We search for the thickness of a film with (010) faces that brings the electron affinity of SrAgBiSe3 (P2_1/m) to 4.213 eV within 0.020 eV, using LDA in GPAW. These calculations use structures previously relaxed with HSE06. The available runs cover 4.2, 6.3, 8.4 and 10.4 Å and no settings in between.

At 4.2 Å, the first run yields 3.748 eV. The search opens at the extreme end of the range, and the result there is too low. That leaves settings on one side only. We run 6.3 Å next and obtain 4.062 eV.

The direction is right and the step too small. A run further on, at 8.4 Å, yields 4.136 eV. Progress is in the right direction but insufficient, so we push on to 10.4 Å. This gives 4.225 eV. The result lies within the tolerance, which ends the search after four runs.